We look for the biaxial strain in the (001) plane that brings the mean nearest-neighbour distance of Ba2TiSnO6 (Fm-3m) to 2.178 Å, to within 0.001 Å, with PBE calculations run in SIESTA 5.4.2. The available settings are -0.8, 0, +0.8 and +1.6 %, and no others.

Starting point: 0 %, giving 2.190 Å.

The current result is too high. Because stretching a crystal usually moves its atoms apart, the step goes to −0.8 %. It gives 2.178 Å.

That meets the target 2.178 Å within the tolerance. Search complete after two runs.